Which strain along [111] under uniaxial stress gives ZnS (zinc blende) the minimum direct gap we want?

For ZnS (zinc blende), the aim is a minimum direct gap of 2.147 eV, within 0.006 eV. The question is what strain along [111] under uniaxial stress gets there, and PBE calculations in FLEUR answer it. The structures themselves come from an earlier relaxation with PBEsol. Not every setting is open to calculation. Runs can be carried out at 0, +0.8, +1.6 and +2.4 % only.

The search opens at 0 %, with a result of 2.224 eV. With the first run at a limit of the range and its value too high, the remaining candidates all lie on one side. Trying +1.6 % next gives 2.143 eV. That is within the tolerance, so the search ends after two runs. For exactly 2.147 eV, interpolation between the runs gives a setting of about +1.521 %.